Using tblite with GFN1-xTB, candidates among 13 crystals of 5 elements are calculated one by one until one has a longitudinal speed of sound of 4.49 km/s, within 0.09 km/s.

Listed below is the mean atomic mass of every candidate, known in advance.

| candidate | mean atomic mass (u) |
|---|---|
| HfTiV2C2N2 (P4/mmm) | 47.53 |
| AlGa3In2As3P3 (Cm) | 65.29 |
| Al4GaInB2P8 (Pm) | 35.12 |
| AlGa4InAs5P (Cm) | 68.86 |
| Al4GaInAs4P2 (Pmm2) | 54.51 |
| Al2Ga4SbAs2P3 (Cm) | 58.12 |
| Al4GaInAs2P4 (C2) | 47.18 |
| Al2Ga2SbAsP2 (C2) | 56.51 |
| Al3Ga2InAs5P (Cm) | 61.73 |
| AlGaIn2AsP3 (Cm) | 61.77 |
| AlGa3SbAs2P (Cm) | 67.34 |
| Al4Ga3InAs2P6 (Cm) | 47.98 |
| ScAlGa2In4N8 (C2) | 48.92 |

Guide for the choice: in earlier results for crystals of 5 elements, a higher mean atomic mass mostly comes with a lower longitudinal speed of sound. For HfTiV2C2N2, taken first, the longitudinal speed of sound is 6.79 km/s. The result is above target. Next comes AlGa4InAs5P, whose mean atomic mass is higher at 68.86 u, and it gives 4.52 km/s. This is the crystal that was looked for, so the search stops here.